At which biaxial strain in the (0001) plane does the mean nearest-neighbour distance of TaN (WC type) reach 2.211 Å, within 0.001 Å? Calculations with PBEsol in the unnamed plane-wave code answer this. Only the values -0.5, 0, +0.5 and +1 % can be sampled in the calculations.

A first run at 0 % yields 2.216 Å. The last value was too high. It is known that stretching a crystal usually moves its atoms apart. This points to -0.5 % as the next setting. The run gave 2.211 Å. This result lies close enough to the target of 2.211 Å. The search stops after two runs.